Target: a mean nearest-neighbour distance of 1.9593 Å, within 0.0400 Å. Candidates: 14 crystals that contain tin. Method: r2SCAN in the unnamed plane-wave code, one crystal per run. The mean atomic mass is already known for every candidate and is listed below.

```
candidate,mean atomic mass (u)
ZrSiGeSnO8 (P-1),37
InAuSnO4 (Pmc2_1),71
Ti3Sn (P6_3/mmc),66
Mg4HfSnO8 (C2/m),37
Sr2ZrSnO6 (P4/mcc),48
Si3GeSnPb3 (Cm),112
CoRu5Sn6 (C2/m),106
SnPbSeS (P4/mmm),109
Cu2ZnSnSe4 (I-42m),78
Si3Sn2C3 (Pm),45
MnAg4Sn (R3m),101
GeSnO4 (Immm),43
Sr4SnPbO8 (C2/m),57
ZnSnP2 (I-42d),62
```

For crystals that contain tin, previous results indicate that the mean nearest-neighbour distance mostly rises with the mean atomic mass: a higher mean atomic mass tends to mean a larger mean nearest-neighbour distance. The choice of candidate follows this trend.

The first candidate is CoRu5Sn6, and its mean nearest-neighbour distance comes out at 2.6629 Å. Too high. We move to a crystal with a lower mean atomic mass, namely Sr4SnPbO8 (57 u), which gives 2.1708 Å. Since the value is too high, the next choice is GeSnO4, whose mean atomic mass of 43 u is lower. It yields 1.9244 Å. This crystal falls within the tolerance of the target, so the search ends with it.